Which of these 10 crystals that contain silicon reaches a mean nearest-neighbour distance of 1.83 Å (within 0.03 Å)? We check one candidate after another with SevenNet-l3i5 calculations in SevenNet.

Here are the candidates with their known mean atomic mass:

```
candidate,mean atomic mass (u)
SiGe2Sn (Cm),73.0
ZnIn2SiO6 (R-3),41.9
FeSiGe (I4/mmm),52.2
ZrNiSi2 (Pmn2_1),51.5
Hf3W3Si2C4 (P3m1),99.3
TiSiSn2O8 (I-4m2),36.8
Pd2SiGe (Pmn2_1),78.4
YVSi2O8 (I-4m2),27.0
CaAu2Si2 (I4/mmm),98.0
KAlSiO4 (P6_3),22.6
```

Earlier results for crystals that contain silicon show that those with a higher mean atomic mass mostly have a larger mean nearest-neighbour distance. We use that to pick the next candidate.

Starting with FeSiGe, we get 2.36 Å. That is too high. The next candidate, KAlSiO4, has a lower mean atomic mass (22.6 u) and gives 1.85 Å. So this crystal matches within the tolerance, and the search stops here.